Reaching a set density in Ga2Cd2O5 (P-3m1) by varying the pressure

I looked for the pressure at which the density of Ga2Cd2O5 (P-3m1) hits 7.07 g/cm³ (tolerance 0.02 g/cm³), using rev-vdW-DF2 in VASP. Runs are only available at 0, 2, 4 and 6 GPa.

At 0 GPa the result is 6.90 g/cm³. So far the result is too low. Because pressure raises the density, the setting moves to 4 GPa, which gives 7.21 g/cm³. Drawing a straight line through the last two results gives about 2.2 GPa. At 2 GPa, the closest setting, the result is 7.08 g/cm³. Close enough to 7.07 g/cm³, so that ends the search after three runs.